Here we search among crystals. There are 11 crystals of space group Pm to choose from. We want a Debye temperature of 223.1 K (within 10.0 K). Each calculation uses UPET 0.3.1 with PET-MAD-S 1.6 and covers one candidate.

The table below lists the mean nearest-neighbour distance for each candidate. These values come from earlier calculations.

| candidate | mean nearest-neighbour distance (Å) |
|---|---|
| AlGa5As3P3 | 2.395 |
| Al2Ga4In2As5N3 | 2.144 |
| In8Sb3N5 | 2.269 |
| Al5InAs6 | 2.466 |
| AlGaPN | 2.040 |
| In8Sb3P5 | 2.604 |
| Si5SnN8 | 1.749 |
| Cu3AgSb4S8 | 2.355 |
| Ga4In4Sb7As | 2.684 |
| In8Sb3As5 | 2.675 |
| WSiC2 | 1.910 |

For crystals of space group Pm, past results show a trend. When the mean nearest-neighbour distance is larger, the Debye temperature is mostly lower. We let this guide the search.

Candidate one is Si5SnN8, with a result of 730.8 K.

Since the value exceeds the target, the next candidate should have a larger mean nearest-neighbour distance. This is Ga4In4Sb7As, at 2.684 Å, which yields 220.9 K.

So this is the crystal that matches the target of 223.1 K. The search ends.